A target strain normal to the plane of -0.87 % for Al2Ni (I4/mmm), within 0.10 %, is approached by varying the biaxial strain in the (001) plane, with each run computed using RPBE in SIESTA. No settings other than -1, -0.5, +0.5 and +1 % were available for the calculations.

The first run, at -0.5 %, gives 0.47 %. The current value was too high. Given that a crystal that is stretched in a plane usually gets thinner across it, a run at +0.5 % was carried out, and -0.43 % was found.

Linear estimation based on the last two runs gives a setting of about +0.99 %. The run at +1 %, the closest available, results in -0.84 %. With this value, the target of -0.87 % is reached within the tolerance after three runs, and the search was stopped.